**A search among crystals of space group P-6m2 for a prescribed maximum atomic spin moment**

This study searches 13 crystals of space group P-6m2 for a maximum atomic spin moment of 0.794 μB within 0.100 μB. Each candidate is evaluated in turn with LDA as implemented in FLEUR MaX-R8.1. All structures had been optimised with PBEsol before the present calculations.

For each candidate, the density of states near the Fermi level is already available from earlier calculations and is reported below.

```
candidate,DOS within 0.2 eV of the Fermi level (states/eV per atom)
TiTa2CN2,0.68
Mn2CoIrGe2,0.76
Fe5Ni,1.42
Mn2ZnCoGe2,0.65
Fe2TeSe,1.00
Mn2CoNiGe2,0.85
CoCu6Pt,0.85
LaNi4Cu,1.02
Mn2CoRhGe2,0.75
Mn2CoRuGe2,0.74
Co3Au3Sn2,1.15
Co3Rh,1.35
CoRu5,0.94
```

For crystals of space group P-6m2, earlier data suggest that the maximum atomic spin moment is mostly smaller where the density of states near the Fermi level is higher, which is used to direct the search.

The initial calculation, for Mn2CoNiGe2, returns a maximum atomic spin moment of 2.289 μB. As this exceeds the target, a crystal with a higher density of states near the Fermi level is chosen next: Co3Au3Sn2, with 1.15 states/eV per atom, which gives 0.796 μB. As this matches the target within the tolerance, the crystal sought has been found and the search terminates.